We searched for the biaxial strain in the (001) plane at which SnSiO4 (Cmmm) had a band gap of 3.549 eV, allowing a deviation of 0.030 eV. All runs used r2SCAN in the unnamed plane-wave code. We could only run calculations at -3, -2, -1 and 0 %, so we limited the search to these settings.

As a starting point we chose -2 %. The result was 3.383 eV. The result was too low. With only one point we could not know which way to go, so a second run at -3 % followed. It gave 3.567 eV. Since this was close enough to the target of 3.549 eV, no further runs were needed.